At what biaxial strain in the (001) plane does the mean nearest-neighbour distance of LaAs (rock salt) come to 3.041 Å? A result within 0.002 Å is accepted, and each run is made with vdW-DF-cx in SIESTA 5.4.2. It is assumed that runs are possible at 0, +1.5, +3 and +4.5 % and at no other settings.

First, the calculation is carried out at 0 %. The result is 3.073 Å.

The first run was made at the extreme setting, and the value obtained is too high. Only settings on one side remain, so +3 % is taken next. It gives 3.050 Å.

Drawing a straight line through the two most recent results places the target at about +4.2 %. The calculation is carried out at +4.5 %, the setting closest to this, giving 3.041 Å.

The required value, 3.041 Å, is reproduced within the tolerance, and the search is concluded.